At which biaxial strain in the (100) plane does the band gap of MgSnPb3S5 (I4mm) reach 0.33 eV, within 0.01 eV? This section answers the question with PBEsol calculations in VASP. Calculations are available only at 0, +1, +2 and +3 %.

Beginning at +2 %, the calculation returns 0.29 eV.

This is too low, and a single run does not show which direction raises it, so a second run is made at 0 %. It gives 0.38 eV.

A straight line through the last two runs reaches the target at about +1.1 %. The nearest available setting is +1 %, which gives 0.33 eV.

The result is close enough to 0.33 eV to lie within the tolerance, so the search stops here.